## Screening crystals that contain gallium for a chosen formation energy

Task: among 15 crystals that contain gallium, find one whose formation energy is -0.1733 eV/atom, within 0.0400 eV/atom. Candidates are computed one after another. We use PW91 in SIESTA.

For every candidate, the mean atomic mass is already known. It is listed below.

```
candidate	mean atomic mass (u)
Al2GaN3 (P3m1)	28
GaCuO2 (P6_3/mmc)	41
AlGaAsN (P3m1)	46
ZnGa2Se4 (I-4)	74
AlGaInP3 (P3m1)	51
Ga4Ni3Pt (R3)	81
AlGaIn2N4 (I-4)	48
GaIn2Sb2P (P3m1)	96
Sr6AlGaN6 (P-6)	50
AlGaInAs3 (P3m1)	73
ScGaN2 (P3m1)	36
AlGaInN3 (P3m1)	42
Ga3In4As2P5 (R3m)	70
AlGaInSb3 (P3m1)	96
Ga3In2As5 (R3m)	81
```

Among crystals that contain gallium, a higher mean atomic mass mostly goes with a higher formation energy. Earlier results show this. We use it to pick the next candidate.

The first candidate is AlGaAsN. Its formation energy comes out as -0.3413 eV/atom. The value falls short of the target. We pick a higher mean atomic mass. AlGaInP3 has 51 u and yields -0.4195 eV/atom. The value for AlGaInP3 moved further from the target. The tendency with mean atomic mass does not hold here. The search proceeds. Being below the target, the result points toward a higher mean atomic mass, so we calculate Ga3In4As2P5 (70 u) and find -0.2896 eV/atom. This is too low. So a crystal with a higher mean atomic mass comes next. That is ZnGa2Se4, with a mean atomic mass of 74 u. It gives -0.6829 eV/atom. ZnGa2Se4 breaks the rule of thumb. Its result moved away from the target. The mean atomic mass does not settle the matter alone. We keep searching. Since the result is too low, GaIn2Sb2P follows, its mean atomic mass being higher at 96 u. It gives -0.1493 eV/atom. This matches the target of -0.1733 eV/atom. The crystal sought is found after five runs.